Required share of Te replaced by S for a given band gap of Cd2TeSe (R3m)

I want to know at what share of Te replaced by S the band gap of Cd2TeSe (R3m) comes to 0.46 eV, within 0.02 eV, and I determine this from PBEsol calculations run in VASP. My runs are limited to 0, 33.3, 66.7 and 100 %.

Starting point: 100 %, with a result of 0.59 eV.
The first run was at the end of the setting range, and its value was too high. With only one direction left, I moved to 33.3 %, which gave 0.45 eV.
The result is within tolerance of the target, so no further runs are needed. Total: two runs.